Which of 8 crystals with the rock-salt structure has a band gap of 3.521 eV, within 0.100 eV? We calculate the band gap one candidate at a time with HSE06@PBE in GPAW. These calculations start from structures that we relax beforehand with r2SCAN. The following table gives the known mean atomic mass for each candidate.

| candidate | mean atomic mass (u) |
|---|---|
| AgBr | 93.89 |
| KBr | 59.50 |
| RbCl | 60.46 |
| BaO | 76.66 |
| CsCl | 84.18 |
| KF | 29.05 |
| RbBr | 82.69 |
| AlN | 20.49 |

Earlier results for crystals with the rock-salt structure show that those with a higher mean atomic mass mostly have a smaller band gap, and this guides the choice.

The first candidate is KF, and its band gap comes out at 8.389 eV.

To bring the value down, we take AgBr, a crystal with a higher mean atomic mass of 93.89 u. The result is 1.943 eV.

The linear estimate through the last two points is a mean atomic mass of 78.02 u. The nearest candidate still open is BaO, with 76.66 u. The result is 3.513 eV.

This is the crystal in question, and the search ends after three runs.